We sought the strain along [001] under uniaxial stress at which the density of TaNb3As2P2 (Pmm2) reaches 8.251 g/cm³, within 0.007 g/cm³. The density was calculated with r2SCAN in VASP 6.6.1. Only -1.2, 0, +1.2 and +2.4 % are available as settings for the runs.

At 0 %, the result is 8.345 g/cm³. The current result is too high. Because stretching a crystal usually lowers its density, the search moved to +1.2 %, which gave 8.299 g/cm³. The linear estimate is +2.5 %. The nearest setting we can use is +2.4 %. It gives 8.252 g/cm³. The target was 8.251 g/cm³, and this result is within the tolerance. The search ended after three runs.